Problem: find the strain along [001] under uniaxial stress for which the transverse strain of NaBr (rock salt) is -0.16 %, within 0.03 %. Method: calculations with r2SCAN+D3(BJ), carried out in GPAW. Runs are possible at -2, -1, +1 and +2 % and at no other setting.

At -2 %, the first calculation gives 0.30 %. The value so far is too high. Since a crystal that is stretched in one direction usually shrinks across it, the next setting to try is -1 %, which gives 0.15 %. A linear estimate based on the last two runs gives about +1.1 %. Running at the nearest setting, +1 %, yields -0.14 %. No more runs are needed, since this result is within the tolerance of the target.